# Crystals that contain molybdenum: identification of a crystal with a specified mean nearest-neighbour distance

Task: among 11 crystals that contain molybdenum, find one with a mean nearest-neighbour distance of 2.719 Å ± 0.020 Å. Candidates are calculated one by one with vdW-DF-C09 in SIESTA.

Already available for all candidates is the mean atomic mass:

```
candidate,structure,mean atomic mass (u)
VMoO5,Amm2,32
WMoSe4,P-6m2,99
MoSe2,P6_3/mmc,85
Ti2WMoSi4,Pmm2,61
Nb3MoS8,Pmm2,53
MoAs2,I4/mmm,82
WMoSe4,P3m1,99
WMo,CsCl type,140
Mo2Se3S,P3m1,77
MoN,NiAs type,55
ReMoSe2S2,P3m1,84
```

In earlier results for crystals that contain molybdenum, the mean nearest-neighbour distance is mostly larger where the mean atomic mass is higher. This was taken as a guide for the search among crystals that contain molybdenum.

The first candidate is MoN. Its mean nearest-neighbour distance comes out as 2.165 Å. The value falls short of the target. A higher mean atomic mass is chosen, that of WMoSe4 (P-6m2) (99 u), giving 2.549 Å. This is too low, so a crystal with a higher mean atomic mass is taken next: WMo, with 140 u. It gives 2.729 Å. This crystal is the one sought, and the search ends here.